Screening of crystals that contain lithium for a target value of band gap

This search concerns 11 crystals that contain lithium, of which one with a band gap within 0.30 eV of 6.24 eV is to be found. Each candidate is evaluated separately in FLEUR with WC. All structures were relaxed beforehand with PBEsol, and these geometries were kept for the present calculations. For guidance, the mean atomic mass of every candidate, known in advance, is tabulated below.

| candidate | structure | mean atomic mass (u) |
|---|---|---|
| Li2Pd | P6/mmm | 40.1 |
| Li2ZnCdAs2 | P-4m2 | 56.9 |
| Na3Li2F5 | R-3m | 17.8 |
| Li2NiCuO4 | P2/m | 25.0 |
| Na6LiAgS4 | C2/m | 31.7 |
| LiSrH3 | cubic perovskite | 19.5 |
| KLiS | P4/nmm | 26.0 |
| NaLi7Se4 | P-43m | 32.3 |
| Na4LiF5 | R-3m | 19.4 |
| Li4Zn4PN3 | P-43m | 30.2 |
| Li3Nd2Ag | R-3m | 69.5 |

In earlier results for crystals that contain lithium, the mean atomic mass and the band gap mostly move in opposite directions: a higher mean atomic mass goes with a smaller band gap. This trend is used in selecting the next candidate.

A first calculation for KLiS gave a band gap of 3.16 eV. As the last result is too low, Na3Li2F5, with a lower mean atomic mass (17.8 u), was calculated next and gave 6.87 eV. A linear estimate from the last two points places the target near a mean atomic mass of 19.2 u. The closest remaining candidate is Na4LiF5, at 19.4 u, which yielded 6.42 eV. The target is met by Na4LiF5, at 6.42 eV. The search required three runs.